Which of the crystals that contain barium has the wanted band gap?

In this exercise, the band gap of 12 crystals that contain barium is calculated one at a time with rSCAN in GPAW 26.7.0 until one comes within 0.200 eV of 3.748 eV. Structures were not relaxed with the method used here but earlier, with PBEsol.

The following table gives the mean atomic mass, which is known in advance for all candidates:

| candidate | mean atomic mass (u) |
|---|---|
| BaCl2 (Pnma) | 69 |
| BaO (rock salt) | 77 |
| BaLiTeF (P4/nmm) | 73 |
| BaZrO3 (I4/mcm) | 55 |
| Cs2BaSnI6 (P4/m) | 128 |
| BaHfAl2O6 (R32) | 47 |
| BaBrF (P4/nmm) | 79 |
| BaSn (Cmcm) | 128 |
| BaSnO3 (Imma) | 61 |
| Ba3Sr (Fm-3m) | 125 |
| BaTe (rock salt) | 132 |
| BaGe (Cmcm) | 105 |

Among crystals that contain barium, earlier results show that a higher mean atomic mass mostly goes with a smaller band gap. We use this to choose the next candidate.

1. First, BaGe is calculated, giving 0.000 eV.
2. Too low. A lower mean atomic mass is needed, so BaHfAl2O6 (47 u) is next, giving 3.741 eV.

Here the search ends, since this is the crystal we wanted.